Sought: the biaxial strain in the (001) plane that gives Ba2Mn2BiSb3 (Immm) a mean nearest-neighbour distance of 3.074 Å, within 0.004 Å. All runs were made with PBE in VASP. No settings other than -3, -1.5, 0, +1.5 and +3 % were considered in the calculations.

A first run is made at +3 %. It gives 3.114 Å. The next run used +1.5 %, which gave 3.095 Å. This setting was chosen on the side indicated by physics, since stretching a crystal usually moves its atoms apart and the preceding value was too high. The last two runs, joined by a straight line, place the target at about −0.2 %. At 0 %, the nearest setting available, 3.077 Å is obtained. The target 3.074 Å is thereby reached within the tolerance, and no further runs were made.